This section describes a search among 10 crystals of space group P-3m1 for a product of resistivity and mean free path of 8.89 ×10⁻¹⁶ Ω m² (tolerance 0.30 ×10⁻¹⁶ Ω m²). Candidates were calculated sequentially with PBE in VASP. Each candidate's volume per atom is already known from earlier calculations, and the values are tabulated as follows.

| candidate | volume per atom (Å³) |
|---|---|
| SrAl2Si2 | 22.8 |
| ZrNb2CN2 | 11.4 |
| RhRu | 13.9 |
| Zr2NbCN2 | 12.0 |
| HfNbC2 | 12.6 |
| ZrHf | 22.9 |
| Ni3Ag2Au | 14.3 |
| LaZn2Al2 | 22.9 |
| Li2MgAg3 | 17.0 |
| In3Pd2 | 20.7 |

The choice of the next candidate draws on earlier results for crystals of space group P-3m1, in which a larger volume per atom was mostly accompanied by a larger product of resistivity and mean free path.

The calculation for SrAl2Si2, the first candidate, gives 84.29 ×10⁻¹⁶ Ω m².

The value lies above the target. The next candidate, ZrNb2CN2, has a smaller volume per atom of 11.4 Å³ and yields 7.77 ×10⁻¹⁶ Ω m².

Joining the last two points by a straight line suggests a volume per atom of roughly 11.6 Å³. We therefore calculated Zr2NbCN2 (12.0 Å³), the closest of those left, obtaining 10.51 ×10⁻¹⁶ Ω m².

The search ended without success. Judging from the values already computed and from the rule by which candidates were chosen, a suitable crystal would have its volume per atom in the range 11.4 Å³ to 12.0 Å³. No remaining candidate meets this condition. Of those calculated, ZrNb2CN2 came closest, at 7.77 ×10⁻¹⁶ Ω m².